Finding a crystal of a chosen minimum optical phonon frequency among crystals of space group Pmm2

A search is made among 14 crystals of space group Pmm2 for a minimum optical phonon frequency of 189.70 cm⁻¹, within 3.00 cm⁻¹. One candidate at a time is calculated, with PET-OMAD-S in UPET. The candidates and their bulk modulus, taken from earlier calculations:

| candidate | bulk modulus (GPa) |
|---|---|
| TaNbN2 | 306 |
| ZnCdTeSe | 49 |
| Ga3InSb4 | 46 |
| AlGa3SbAs3 | 58 |
| TaNb3P4 | 183 |
| HfNbSiGe | 135 |
| In4SbAs2P | 52 |
| In8SbAs6P | 52 |
| Ag3Au3Sn2 | 100 |
| PtRuW2 | 304 |
| GaCu6Ge | 130 |
| GaBiSbP | 42 |
| AlGa3Sb2N2 | 76 |
| TaNb5C6 | 261 |

The choice was guided by earlier results for crystals of space group Pmm2: where the bulk modulus is higher, the minimum optical phonon frequency is mostly higher as well.

For GaCu6Ge, taken first, the minimum optical phonon frequency is 98.00 cm⁻¹. To bring the result up, TaNbN2 is calculated next, with a higher bulk modulus of 306 GPa. It gives 190.80 cm⁻¹. This crystal meets the target. The search was completed in two runs.